The question here is at which pressure the volume per atom of Au4C3 (R-3m) reaches 14.125 Å³, within 0.040 Å³. We answer it with PBE calculations in SIESTA 5.4.2. Only the settings 0, 2.5, 5 and 7.5 GPa can be computed, and the search is restricted to these values.

A first run at 0 GPa yields 14.890 Å³. The result so far is too high, and pressure lowers the volume per atom. On that basis the search continues with 5 GPa, which returns 14.325 Å³.

A linear estimate from the last two runs puts the target near 6.8 GPa. We run at 7.5 GPa, the closest setting available, and get 14.105 Å³. With this result inside the tolerance, the search is complete. It took three runs in total.

Below, the same runs are set out in a single table, in the order in which they were carried out.

| pressure (GPa) | volume per atom (Å³) |
|---|---|
| 0 | 14.890 |
| 5 | 14.325 |
| 7.5 | 14.105 |